Which value of the strain along [001] under uniaxial stress brings NaHO (P2_1/m) to the wanted band gap

My goal was a band gap of 2.996 eV for NaHO (P2_1/m), within 0.006 eV, by adjusting the strain along [001] under uniaxial stress. I did the calculations in PySCF 2.15.1 at the WC level. I should mention that the geometries were relaxed beforehand with PBEsol. I can't choose the setting freely. The runs can be done at -2.4, -1.2, 0, +1.2 and +2.4 % and at no other values.

I began with 0 %, which gave 3.035 eV. Since the value was too high and one run says nothing about the direction, I checked -2.4 % too and found 3.122 eV. The last two runs, joined by a straight line, point to about +1.1 %. I went with +1.2 %, the closest I could do, which gave 3.031 eV. A straight line through the last two runs reaches the target at about +2.6 %. The nearest setting I could use was +2.4 %, and it gave 3.000 eV. This meets the target of 2.996 eV within the tolerance, and I ended the search after four runs.